**A wanted longitudinal speed of sound within a set of crystals of space group Amm2 that contain molybdenum**

Using UPET with PET-MAD-S 1.6, we calculate the longitudinal speed of sound of one candidate at a time until one of the 11 crystals of space group Amm2 that contain molybdenum comes within 0.080 km/s of 5.589 km/s. For every candidate we already know the mean atomic mass, as the following table shows.

```
candidate  mean atomic mass (u)
AgRu5WMo                  111.6
Mo2Si3Ge                   58.1
Ta2WMo3                   138.9
WMoSO3                     60.0
WMoS3O                     65.3
TaWMoN3                    83.8
PtWMo2                    142.7
Ta2W3MoN6                  91.1
TaNbMoP3                   77.1
IrMoO5                     52.6
TaWMoAs3                  114.3
```

Earlier results for crystals of space group Amm2 that contain molybdenum show that those with a higher mean atomic mass mostly have a lower longitudinal speed of sound. We use this to guide the choice.

The first candidate is WMoS3O, and its longitudinal speed of sound comes out as 6.506 km/s.

To bring the result down, we pick a crystal with a higher mean atomic mass, namely Ta2W3MoN6 at 91.1 u. The calculation gives 5.635 km/s.

This crystal is the one we were looking for, since its result lies within the tolerance of the target.